Which pressure gives Si2GeSn (P3m1) the wanted mean nearest-neighbour distance

The target is a mean nearest-neighbour distance of 2.3743 Å for Si2GeSn (P3m1), within 0.0020 Å, and the setting to find is the pressure. The runs used LDA+SOC in the unnamed code. Settings other than 0, 1, 2 and 4 GPa cannot be run.

Starting at 0 GPa gives 2.4125 Å. The value so far is too high. Since pressure usually brings the atoms closer together, the next run was 1 GPa, which gave 2.4019 Å. Drawing a straight line through the last two results puts the target near 3.6 GPa. I ran the nearest setting, 4 GPa, and got 2.3740 Å. The result is within the tolerance. The search is finished after three runs.